**Picking a crystal with a given Fermi velocity from crystals that contain cadmium**

The question here is which of 9 crystals that contain cadmium has a Fermi velocity of 2.205 ×10⁵ m/s, within 0.500 ×10⁵ m/s. We calculate the Fermi velocity for one candidate at a time with r2SCAN+rVV10 in VASP. The structures used here come from an earlier relaxation with r2SCAN.

Here are the candidates with their known mean atomic mass:

| candidate | mean atomic mass (u) |
|---|---|
| Li2CdGe (Heusler) | 49.7 |
| LiCdPtSn (F-43m) | 108.3 |
| CdCuSe2 (R3m) | 83.5 |
| MgCdAg2 (Heusler) | 88.1 |
| LiCdAuSn (F-43m) | 108.8 |
| CdAg (CsCl type) | 110.1 |
| CdSiN2 (R-3m) | 42.1 |
| Cd2NF (P-3m1) | 64.5 |
| CdAu (CsCl type) | 154.7 |

To choose among the candidates, we lean on earlier results for crystals that contain cadmium. In those, a higher mean atomic mass mostly came with a higher Fermi velocity. First up is CdAg, with a Fermi velocity of 15.624 ×10⁵ m/s. To bring the value down, we choose a crystal with a lower mean atomic mass, namely CdSiN2 (42.1 u). The result is 2.257 ×10⁵ m/s. This one is close enough to 2.205 ×10⁵ m/s: CdSiN2 gives 2.257 ×10⁵ m/s. That makes two runs altogether.